# Exercise: screening crystals that contain magnesium by band gap

Calculations with PBE0 in VASP, one candidate at a time, are used to find which of 12 crystals that contain magnesium has a band gap of 7.38 eV, within 0.10 eV. A relaxation with r2SCAN preceded these calculations and provided the crystal structures.

To guide the search, we use the mean atomic mass of each candidate, which is already available:

```
candidate	structure	mean atomic mass (u)
MgSiO3	C2/c	20.1
MgVAsO6	Cm	27.4
Mg3Zn3In4N8	C2	46.7
Mg2ZnO3	P-3m1	27.0
MgAg2GeSe4	I-4	78.6
MgZn2CdO4	Amm2	41.4
Sr2MgWO6	I4/m	47.9
Mg2BeCd2HgTe6	Pm	104.1
Mg4IBr7	Cm	65.3
Li2MgSnS4	Pc	35.6
Mg2BeCd2HgS6	Pm	56.3
MgSn2PbTe4	Imma	122.4
```

Among crystals that contain magnesium, a higher mean atomic mass mostly goes with a smaller band gap, according to earlier results. This helps us choose the next candidate. For the first candidate, MgZn2CdO4, we obtain a band gap of 2.99 eV. Too low. We therefore choose Mg2ZnO3, whose mean atomic mass is lower (27.0 u), and find 4.70 eV. We are below the target, so we move to MgSiO3, with a lower mean atomic mass of 20.1 u. Its result is 7.35 eV. This crystal meets the requirement, and we stop here after three runs.